Which of 13 crystals of space group R-3m that contain fluorine has a minimum direct gap of 7.3 eV, within 0.2 eV? Candidates were calculated one at a time with PBE in CP2K 2026.2. Values of the formation energy from earlier calculations are given below for all candidates.

```
candidate	formation energy (eV/atom)
BaCaCl2F2	-2.9252
LiHF2	-2.3064
NaInF4	-2.5568
NaHF2	-2.2342
K4PdPtF12	-2.1330
BaMgCl2F2	-2.4647
Rb4PdPtF12	-2.1474
AgHF2	-1.2922
NaYF4	-3.6508
LiYF4	-3.6036
Li4PdPtF12	-1.9135
KYF4	-3.7019
Cs4PdPtF12	-2.1652
```

The choice was guided by earlier results for crystals of space group R-3m that contain fluorine, in which a higher formation energy mostly went with a smaller minimum direct gap. First, AgHF2 was calculated: 1.6 eV. This was too low, so a crystal with a lower formation energy came next: BaCaCl2F2, whose formation energy was −2.9252 eV/atom. It gave 3.2 eV. Too low, so the search moved to a lower formation energy, choosing KYF4 at −3.7019 eV/atom. It gave 7.2 eV. The search closed with KYF4, whose value of 7.2 eV met the target of 7.3 eV.